### Reaching a wanted distance to the site's neighbours in CoNiB2 (Amm2): a scan of the share of B replaced by C

Calculations with PET-OMat-S in UPET are used to find the share of B replaced by C at which CoNiB2 (Amm2) has a distance to the site's neighbours of 1.6516 Å, to within 0.0040 Å. At settings other than 0, 8.33, 12.5 and 25 %, no runs could be done.

A first run at 25 % results in 1.6399 Å. With the first run at the limit of the range and its value too low, only the settings on the far side were left to try. 12.5 % came next and gave 1.6492 Å. The result lies close enough to 1.6516 Å to count as a match, and the search stopped here.